Using AM05 in SIESTA 5.4.2, I search for the biaxial strain in the (0001) plane that gives TiSiC2 (P3m1) a band gap of 0.664 eV, with a tolerance of 0.010 eV. I took the structures from an earlier relaxation with PBEsol. In this workflow I am limited to the settings -0.8, 0, +0.8 and +1.6 %.

Starting at 0 %, I get 0.685 eV. Too high so far. I need a second point to see the direction, and the run at +0.8 % gives 0.736 eV.

The direction was wrong, so the next run is at −0.8 %, on the other side. It yields 0.630 eV. The search ends without a match. The target of 0.664 eV lies between the results for −0.8 % and 0 %, two neighbouring settings, but neither result is within the tolerance. The closest is 0 %, with 0.685 eV. A straight line between the two results reaches the target at about −0.31 %.